From a set of 9 crystals of space group P-6m2 that contain nitrogen, a crystal with a density of 13.28 g/cm³, within 0.20 g/cm³, is to be found by successive PBEsol calculations with VASP. The table below lists the previously known mean atomic mass of each candidate.

| candidate | mean atomic mass (u) |
|---|---|
| ScNbBr2N2 | 54.28 |
| ScAlN2 | 24.99 |
| RuMoCN | 55.76 |
| ScInN2 | 46.95 |
| CrMo3N4 | 49.48 |
| ScGaN2 | 35.67 |
| ScBN2 | 20.95 |
| W4Mo3N7 | 80.09 |
| MgGeN2 | 31.24 |

In previous results for crystals of space group P-6m2 that contain nitrogen, the mean atomic mass and the density tend to rise together, so a higher mean atomic mass is taken to indicate a higher density when candidates are selected. For ScBN2, chosen as the starting candidate, the density is found to be 3.37 g/cm³. The value falls short of the target, so a candidate with a higher mean atomic mass is chosen. For W4Mo3N7 (80.09 u), 13.24 g/cm³ is obtained. With this value, the target of 13.28 g/cm³ is reached, and this crystal was taken as the answer after two runs.